Question: at which share of Cd replaced by Hg does the formation energy of ZnCd3S4 (Amm2) reach −0.42 eV/atom, within 0.02 eV/atom? Answered by calculations with PBEsol in VASP 6.6.1. The admissible settings are 0, 33.3, 66.7 and 100 %, and no others.

The first run is at 0 % and gives −0.65 eV/atom.

The starting setting was at one end of the range, and it fell short. Hence only settings on the opposite side are left, and 66.7 % is tried next, giving −0.42 eV/atom.

This is close enough to the target, and the search ends here after two runs.